# Finding the biaxial strain in the (010) plane that gives TiTa2NbC4 (Cm) a chosen density

We want to find the biaxial strain in the (010) plane at which TiTa2NbC4 (Cm) has a density of 10.898 g/cm³, give or take 0.050 g/cm³. To do so, we run calculations with PBEsol in GPAW. The calculations can only be carried out at a fixed set of settings, namely -3, -1.5, 0, +1.5 and +3 %.

At 0 %, the starting point, the result is 10.650 g/cm³. It is known that stretching a crystal usually lowers its density. Because the result obtained so far is too low, the next run uses -1.5 %, and it yields 10.877 g/cm³. With this, the target of 10.898 g/cm³ is met within the tolerance, and no further runs are needed.